Question: which of 9 crystals of three elements has a volume per atom of 32.95 Å³, within 0.50 Å³? The volume per atom is calculated with PBE in VASP, one candidate at a time.

The mean atomic mass of each candidate is already known:

| candidate | structure | mean atomic mass (u) |
|---|---|---|
| Tl3ICl2 | Amm2 | 135.2 |
| HfGa2As2 | P4/mmm | 93.6 |
| GaBiSe3 | I4/mcm | 103.1 |
| In2BiP | P3m1 | 117.4 |
| HfTeSe5 | P4/mmm | 100.1 |
| CaHfS2 | P-6m2 | 70.7 |
| KNbI2 | P4/mmm | 96.5 |
| ZrNb2N3 | P-3m1 | 53.2 |
| ZnTe3O | P6/mmm | 92.8 |

The choice follows a trend seen in earlier results for crystals of three elements. There, a higher mean atomic mass mostly means a larger volume per atom. Run 1 is Tl3ICl2. Its volume per atom comes out as 41.22 Å³. This is too high. The next candidate is In2BiP, whose mean atomic mass is lower, at 117.4 u. It gives 32.92 Å³. This is the crystal searched for. The search ends.